### Screening crystals that contain yttrium for a target elastic constant C12

This search covers 10 crystals that contain yttrium. It seeks an elastic constant C12 of 83 GPa (tolerance 3 GPa) and calculates it with MACE-MPA-0 in MACE 0.3.16 for one candidate at a time.

For each candidate, the mean nearest-neighbour distance from earlier calculations is as follows.

```
candidate   structure  mean nearest-neighbour distance (Å)
Y3InO           Pm-3m                               2.6112
Y3AlN4           R-3m                               2.3406
Y2GaInO6        P-6m2                               2.0816
YHf2TaO8          I-4                               2.0135
Cs2YAuI6       P4/mmm                               3.2053
YTaNi2Sn2         R3m                               2.5582
YAlFe3Si     P6_3/mmc                               2.5262
YPbPTe         P4/mmm                               3.0689
Y4Hf3SnO14       R-3m                               2.1280
YCo3Ir2        P6/mmm                               2.6055
```

Among crystals that contain yttrium, a larger mean nearest-neighbour distance has mostly gone with a lower elastic constant C12 in earlier results, and the choice follows this. The search starts with Y4Hf3SnO14, which gives 114 GPa. The result exceeds the target, so the search moves to a larger mean nearest-neighbour distance: YAlFe3Si (2.5262 Å) yields 83 GPa. This crystal is the one looked for, found after two runs.